### Tuning the density of Sc4Al3N7 (Immm) through the biaxial strain in the (001) plane

The task is to find the biaxial strain in the (001) plane at which Sc4Al3N7 (Immm) has a density of 4.08 g/cm³, to within 0.02 g/cm³, using calculations with PBEsol in VASP. You are limited to the settings -2.4, -1.2, 0, +1.2 and +2.4 %, and no runs can be made at values in between.

As a starting point we take -1.2 %, and the result is 4.33 g/cm³. Our current result is too high, and we know that stretching a crystal usually lowers its density. This tells us which side of the range to search, and the next run, with +1.2 %, gives 4.17 g/cm³. If we draw a straight line through the two most recent results, it meets the target near +2.5 %. We therefore run at +2.4 %, the closest setting we can use, and get 4.09 g/cm³. This result is within the tolerance, which completes the search.